## Setting the density of GaAlP2 (P3m1) by adjusting the pressure

At what pressure does GaAlP2 (P3m1) reach a density of 3.45 g/cm³, to within 0.03 g/cm³? Calculations with LDA in SIESTA answer this. The runs are restricted to 0, 5, 10 and 20 GPa. No other settings can be used.

The first run, at 0 GPa, gives 3.28 g/cm³.

The current value is too low. It is known that pressure raises the density, so 5 GPa is the sensible next step. The run at 5 GPa gives 3.45 g/cm³. This meets the target of 3.45 g/cm³ within the tolerance, so no further runs are needed.